## Which of the crystals of space group Pm came closest to the wanted minimum direct gap

In this example we had 13 crystals of space group Pm and wanted to find one with a minimum direct gap of 0.41 eV, within 0.06 eV. We calculated the minimum direct gap with LDA in CP2K, one candidate at a time. Earlier calculations had given us the volume per atom for each candidate. The table below lists them.

\begin{tabular}{lr}
\hline
candidate & volume per atom (Å³) \\
\hline
AlBN2 & 9.060 \\
Al2GaAsN4 & 11.204 \\
B2SbAs & 15.336 \\
Si7PbC8 & 10.827 \\
Ga8Se7S & 23.306 \\
Si3Ge12Sn & 21.988 \\
Sc2GaBN4 & 10.085 \\
AlGa2InAs4 & 23.476 \\
Y2GaInN4 & 15.180 \\
AlGa5Sb6 & 27.880 \\
Pb6Te2Se3S & 28.223 \\
CdSnH2O4 & 9.703 \\
Si3Ge & 20.067 \\
\hline
\end{tabular}

Among crystals of space group Pm, a larger volume per atom had mostly gone together with a smaller minimum direct gap in earlier results. This pattern helped us decide which candidate to try. We began with Al2GaAsN4 and obtained a minimum direct gap of 1.30 eV. The last value was too high, so we looked for a larger volume per atom. With 20.067 Å³, Si3Ge fit, and it gave 0.59 eV. The last two results defined a straight line, which met the target at a volume per atom of about 22.314 Å³. We chose Si3Ge12Sn (21.988 Å³) as the closest match and obtained 0.18 eV. This search did not find a crystal, and it is worth seeing why it stopped. The results so far, read through the search rule, placed the wanted volume per atom between 20.067 Å³ and 21.988 Å³, and no untried candidate lay in that range. The closest one was Si3Ge, with 0.59 eV. In total the search took three runs.